The aim is to find which of 15 crystals that contain tantalum has a formation energy of -0.454 eV/atom, to within 0.030 eV/atom. The formation energy is calculated for one candidate at a time with PET-OMat-S in UPET.

The candidates and their mean nearest-neighbour distance, as obtained in earlier calculations, are tabulated below.

| candidate | structure | mean nearest-neighbour distance (Å) |
|---|---|---|
| Zr3TaSi8 | C222 | 2.6241 |
| TiTaNb2Ni8 | R3m | 2.5018 |
| TaRh6W | P4/mmm | 2.7226 |
| TaCu6W | P-6m2 | 2.5879 |
| TiTaRu2Si4 | P2/m | 2.4941 |
| TiTaNbC3 | I4mm | 2.1803 |
| TaMo2CN2 | Cm | 2.1878 |
| TaNbMo2 | Imm2 | 2.7609 |
| Hf2TaSiC2 | P3m1 | 2.3301 |
| TaNbAl2 | Heusler | 2.7970 |
| TaNbVC3 | C2/m | 2.1702 |
| TaNbSi2 | Immm | 2.6019 |
| TaNbS5 | I4mm | 2.3370 |
| Ta2Mo2Si7Ge | Imm2 | 2.6618 |
| Ti3Ta3C4N2 | P4mm | 2.1680 |

In earlier work on crystals that contain tantalum, those with a larger mean nearest-neighbour distance were mostly found to have a higher formation energy. Candidates are picked with this in mind.

Starting with TiTaNbC3 gives a formation energy of -0.720 eV/atom. This is too low, so a crystal with a larger mean nearest-neighbour distance comes next: TaNbS5, whose mean nearest-neighbour distance is 2.3370 Å. It gives -0.468 eV/atom. This meets the target of -0.454 eV/atom to within tolerance, and the search among the crystals ends.